Searching among crystals that contain indium for a chosen band gap

Among 9 crystals that contain indium, is there one whose band gap comes to 3.21 eV, within 0.10 eV? The band gap of each candidate is worked out in turn, using LDA in GPAW 26.7.0. The crystal structures had already been relaxed with HSE06 before these calculations were made. The table below gives the mean atomic mass, already known, for each of the candidates.

| candidate | structure | mean atomic mass (u) |
|---|---|---|
| NbInO4 | P2/c | 45.29 |
| ScIn2Cu3O6 | C2/m | 46.77 |
| Na2InH4ClO4 | P4/nmm | 22.02 |
| InCuO2 | R-3m | 52.59 |
| In2CdSiO6 | R-3 | 46.61 |
| In2Ag2TeSe3 | C2 | 101.24 |
| InAu2BS4 | I-4 | 80.98 |
| Na2InH4IO4 | P4/nmm | 29.64 |
| LiInCd2Se4 | I-42m | 82.81 |

For crystals that contain indium, past results indicate that the mean atomic mass and the band gap tend to move in opposite directions. A higher mean atomic mass therefore points to a smaller band gap, which informs the next choice. We start with LiInCd2Se4, which gives 0.95 eV. The result falls short, pointing to a crystal with a lower mean atomic mass. We take In2CdSiO6, at 46.61 u, and obtain 1.21 eV. The last result is too low. Going to a lower mean atomic mass means Na2InH4IO4, with 29.64 u, and its result is 2.95 eV. A straight line through the last two points suggests a mean atomic mass near 27.10 u. Of those left, Na2InH4ClO4 (22.02 u) comes closest, and yields 3.27 eV. This is the crystal being sought, so the search ends here.